The question is which of 10 crystals of space group R3c has a maximum zone-centre phonon frequency without LO shift of 676 cm⁻¹, within 10 cm⁻¹. We calculate the maximum zone-centre phonon frequency without LO shift for one candidate at a time, with r2SCAN in the unnamed code.

The following table gives, for each candidate, the volume per atom as found in earlier calculations.

```
candidate  volume per atom (Å³)
NaTaS3                   21.324
ZnGeO3                    9.480
KTaS3                    23.156
GaInO3                   10.991
ScAlO3                    9.757
ScInO3                   12.228
ZrCdO3                   12.989
ScGaO3                   10.602
BiFeO3                   12.453
ScCrO3                   10.513
```

The choice is guided by earlier results for crystals of space group R3c. In those, crystals with a larger volume per atom mostly show a lower maximum zone-centre phonon frequency without LO shift.

1. We start with BiFeO3 and obtain a maximum zone-centre phonon frequency without LO shift of 630 cm⁻¹.
2. The result is below the target. We therefore choose a candidate with a smaller volume per atom, namely ScAlO3 (9.757 Å³), and obtain 719 cm⁻¹.
3. Joining the two latest results by a straight line, we expect the target near a volume per atom of 11.060 Å³. We take GaInO3, whose volume per atom of 10.991 Å³ is nearest, and obtain 657 cm⁻¹.
4. From a linear estimate through the two most recent results, the target should lie at a volume per atom of about 10.613 Å³. The next candidate is ScGaO3, with 10.602 Å³, and it gives 664 cm⁻¹.
5. Since we are below the target, we move to a smaller volume per atom. ScCrO3, at 10.513 Å³, gives 677 cm⁻¹.

The search is complete: this is the crystal we were after, found after five runs.